Our aim is to tune the biaxial strain in the (11-20) plane until the density of GaCo4Ge3 (R3) equals 8.603 g/cm³ within 0.010 g/cm³, with every step computed using CHGNet 0.3.0 in the chgnet package. Runs can be made at -2, -1, 0, +1 and +2 %, but not at values in between or beyond these.

A first calculation at +1 % returns 8.659 g/cm³. The result up to this point is too high. It is known that stretching a crystal usually lowers its density, so the setting has to be shifted accordingly, and with +2 % the calculation gives 8.600 g/cm³. This lies within the tolerance of the target, so the search ends here.